SCAN calculations in VASP, one candidate at a time, seek a formation energy of −0.5336 eV/atom (within 0.1000 eV/atom) among 13 crystals that contain niobium.

Earlier calculations provide the mean nearest-neighbour distance of every candidate, listed below.

```
candidate           mean nearest-neighbour distance (Å)
TiNbSi2 (Pmmm)                                   2.5858
Nb2AlC (R3m)                                     2.3461
NbIr3 (P6_3/mmc)                                 2.6952
KLiTaNbO6 (R3)                                   1.9965
TaNbC2 (Pmm2)                                    2.2561
TaNbN2 (Imm2)                                    2.2250
TaNbCo6 (P-6m2)                                  2.4453
TaNbN2 (Pmm2)                                    2.2136
NbN (NiAs type)                                  2.2067
SrNb2PbO6 (P4/mmm)                               2.1976
NbSiSnC (Pmn2_1)                                 2.1987
LiNb (CsCl type)                                 2.7051
BaNbAsO6 (P312)                                  1.9621
```

Among crystals that contain niobium, those with a larger mean nearest-neighbour distance have mostly had a higher formation energy in earlier results, and the choice of candidates follows this.

TaNbN2 (Pmm2) comes first and gives −1.3338 eV/atom.

This is too low, so a crystal with a larger mean nearest-neighbour distance comes next: TaNbCo6, with 2.4453 Å. It gives −0.0919 eV/atom.

A straight line through the last two points calls for a mean nearest-neighbour distance of about 2.3629 Å. Nb2AlC, whose mean nearest-neighbour distance is 2.3461 Å, comes nearest and gives −0.6010 eV/atom.

This crystal meets the target −0.5336 eV/atom within the tolerance and ends the search after three runs.